For SnO2 (rutile), we looked for the strain along [110] under uniaxial stress at which the minimum direct gap was 2.952 eV, give or take 0.010 eV. We ran HSE06 in the unnamed code at one setting after another. We restricted ourselves to -0.8, 0, +0.8 and +1.6 %, because no calculations could be carried out at any other setting.

Our first run was at 0 %. It gave 2.927 eV. Too low. One run did not tell us the direction, so we made a second one at +1.6 % and got 2.833 eV.

A straight line through the last two runs reached the target at about -0.43 %. The nearest setting available was -0.8 %, which gave 2.975 eV. The results for -0.8 % and 0 % lay on either side of the target of 2.952 eV, but each was outside the tolerance. Because -0.8 % and 0 % were adjacent settings, the search stopped here. The nearest result came from -0.8 %, at 2.975 eV. Interpolating linearly, we found that the target would be met at about -0.42 %.

For reference, every run from the steps above is collected here in the order it was carried out.

| strain (%) | minimum direct gap (eV) |
|---|---|
| 0 | 2.927 |
| 1.6 | 2.833 |
| -0.8 | 2.975 |